The target is a minimum direct gap of 0.987 eV for ZrMoO5 (I4mm), within 0.010 eV. The setting to vary is the pressure. Each run uses PBEsol in VASP 6.6.1. Runs are possible only at 0, 4, 8 and 12 GPa.

At 0 GPa, the first run gives 0.847 eV.

The first run sat at an end of the range. Its value was too low. So only the settings on one side are left. We try 4 GPa next and get 0.907 eV.

The last two runs give a straight line. It reaches the target at about 9.3 GPa. We run at 8 GPa, the nearest setting, and get 0.993 eV.

This meets the target. At 8 GPa the value is 0.993 eV.

Here are all the runs, in the order in which they were made.

| pressure (GPa) | minimum direct gap (eV) |
|---|---|
| 0 | 0.847 |
| 4 | 0.907 |
| 8 | 0.993 |